At which biaxial strain in the (001) plane does the volume per atom of Si (diamond) reach 20.093 Å³, within 0.040 Å³? Calculations with PBEsol in VASP are used to find out. The available settings are limited to -3.6, -2.4, -1.2 and 0 %.

First up is -2.4 %, giving 19.482 Å³. 0 % comes next, because the value is too low and stretching a crystal usually gives it more volume. This run gives 20.071 Å³. This is close enough to 20.093 Å³, and the search ends.